# Screening crystals that contain zinc by formation energy

Which of 13 crystals that contain zinc has a formation energy of -0.893 eV/atom, within 0.090 eV/atom? The formation energy is calculated with PBEsol in Quantum ESPRESSO 7.5 for one candidate at a time. The volume per atom of each candidate is known from earlier calculations and is listed below.

| candidate | structure | volume per atom (Å³) |
|---|---|---|
| ZnGeTe2 | R-3m | 24.0 |
| Zn6Te3Se2S | P3m1 | 24.6 |
| Ti2ZnNiO6 | R3 | 10.0 |
| Zn2BeS3 | P3m1 | 17.5 |
| SrCa3Zn2As4 | Amm2 | 28.2 |
| TiZnO3 | R3c | 10.2 |
| K2ZnCdF6 | P4/mmm | 15.2 |
| ZnGeP2 | I-42d | 19.6 |
| BaZnF4 | Cmc2_1 | 14.8 |
| ZnCO3 | R-3c | 9.3 |
| ZnAlGaSe4 | I-4 | 23.5 |
| Mg3Zn2O5 | I4/mmm | 9.5 |
| NaZn4As3 | P4/mmm | 20.1 |

Earlier results for crystals that contain zinc show that those with a larger volume per atom mostly have a higher formation energy, which guides the choice among these candidates. For ZnCO3, the first candidate, the result is -1.499 eV/atom. Since the result is too low, the next candidate has a larger volume per atom. This is K2ZnCdF6, at 15.2 Å³, and it gives -2.465 eV/atom. For K2ZnCdF6, the result moved away from the target, against the rule of thumb, so the volume per atom is evidently not all that counts. The search goes on. With the result below the target, Zn6Te3Se2S is chosen for its larger volume per atom of 24.6 Å³. It gives -0.502 eV/atom. On a straight line through the two latest results, the target lies near a volume per atom of 22.7 Å³. Among the remaining candidates, ZnAlGaSe4 (23.5 Å³) is closest and yields -0.702 eV/atom. Too high a result calls for a smaller volume per atom, and NaZn4As3, with 20.1 Å³, gives -0.176 eV/atom. With NaZn4As3, the result moved further from the target, against the guide, so the volume per atom alone does not settle the matter. The search goes on. With the result above the target, Zn2BeS3 is chosen for its smaller volume per atom of 17.5 Å³. It gives -0.879 eV/atom. The crystal thus meets the target within the tolerance, and the search ended.